# Target lattice parameter a for AlGa3As2P2 (Pm): search over the share of Ga replaced by In

The question is at which share of Ga replaced by In the lattice parameter a of AlGa3As2P2 (Pm) reaches 6.850 Å, within 0.030 Å. It is answered by rev-vdW-DF2 calculations in CP2K 2026.2. No settings other than 0, 33.3, 66.7 and 100 % are accessible for the runs.

The first run is made at 33.3 %, and 6.643 Å is obtained.

This lies below the target. To see which way to go, a second run is made at 100 %, which gives 6.920 Å.

The results at 33.3 % and 100 % lie on either side of the target. A run at 66.7 %, in between, gives 6.782 Å.

No available setting gives a result within the tolerance. The target of 6.850 Å lies between the results for the neighbouring settings 66.7 % and 100 %, but neither result is close enough. The closest is 66.7 %, with 6.782 Å. A straight line between the two results reaches 6.850 Å at about 83 %.